The question is at which biaxial strain in the (100) plane the minimum direct gap of SrTiSnPbO6 (I-4) reaches 2.78 eV, within 0.01 eV. I answer it with PBE calculations in CP2K. Before these calculations, I had relaxed the crystal structures with LDA. My calculations are restricted to the settings -1.5, -0.75, 0, +0.75 and +1.5 %, so I cannot evaluate any value in between.

Run 1 is at -0.75 %. It gives 2.89 eV.

With the value above the target and only one run done, I probe at 0 %. The result is 2.85 eV.

Drawing a straight line through the last two runs puts the target at roughly +1.31 %. I take +1.5 %, the nearest available, and get 2.72 eV.

I estimate the target at about +0.81 % with a straight line through the previous two runs. Running at +0.75 %, the nearest setting, I obtain 2.78 eV.

The result lies within the tolerance. I end the search after four runs.